Our question concerns TaSi5SnC5 (P3): for which strain along [11-20] under uniaxial stress is its transverse strain equal to −0.520 %, within a tolerance of 0.080 %? We answer it by calculation, using UPET with PET-OMat-S. In the present case, a calculation can be run at -3, -1.5, +1.5 and +3 % only.

A first calculation is made at +3 %. The result is −0.732 %. The value so far is too low. We know that a crystal that is stretched in one direction usually shrinks across it, so the next setting to try is +1.5 %. It gives −0.348 %. The results for +1.5 % and +3 % bracket the target of −0.520 %, and there is no setting between them. Neither result lies within the tolerance. The best we can report is +1.5 %, which gives −0.348 %, together with a linear estimate of about +2.2 % for the setting that would meet the target.